Which share of C replaced by N brings the mean nearest-neighbour distance of HfC (rock salt) to a set value?

At which share of C replaced by N does the mean nearest-neighbour distance of HfC (rock salt) reach 2.2585 Å, within 0.0030 Å? You answer this with LDA calculations in VASP 6.6.1. For this task, you pick your runs from 0, 25, 50, 75 and 100 % and from nothing else.

Run one uses 25 % and returns 2.2754 Å.

That is too high, and one run does not show which way to go, so the second run uses 0 %. It gives 2.2891 Å.

The last two runs, joined by a straight line, suggest about 56 %. The closest available choice is 50 %, and it yields 2.2591 Å.

That meets the target within the tolerance. The search ends here, after three runs.